This search looks through 11 crystals that contain germanium for a maximum zone-centre phonon frequency without LO shift of 801.98 cm⁻¹, within 20.00 cm⁻¹. I ran PET-OMAD-S calculations in UPET 0.3.1 for one candidate after another. The mean nearest-neighbour distance of each candidate is known from earlier calculations and is listed below.

```
candidate          mean nearest-neighbour distance (Å)
Sr5Ge3H (I4/mcm)                                 2.682
Hf3GeSnC3 (R3m)                                  2.197
ZrSi4Ge5 (I-4m2)                                 2.422
HfSi2Ge2C (Cm)                                   2.096
Si2GeSb4 (P2_1/m)                                2.639
HfSiGe4N8 (R3m)                                  1.930
HfTiSi2Ge2 (F222)                                2.628
GeSnSe4 (I-4)                                    2.404
ZrSi5Ge5C (Cm)                                   2.244
Ge8Se5S3 (P2/m)                                  2.727
CaSc2Ge2 (P4mm)                                  2.682
```

To choose among the candidates, I rely on earlier results for crystals that contain germanium, which show that those with a larger mean nearest-neighbour distance mostly have a lower maximum zone-centre phonon frequency without LO shift. Starting candidate: ZrSi5Ge5C, result 713.08 cm⁻¹. The result is below the target. Next came Hf3GeSnC3, with a smaller mean nearest-neighbour distance of 2.197 Å, which gave 711.75 cm⁻¹. For Hf3GeSnC3 the value moved the wrong way, so the mean nearest-neighbour distance is only a rough guide. The search continued. Since the value falls short of the target, I took HfSi2Ge2C, whose mean nearest-neighbour distance is smaller at 2.096 Å. The result was 804.84 cm⁻¹. This is the crystal the search was meant to find, and no further candidates need checking.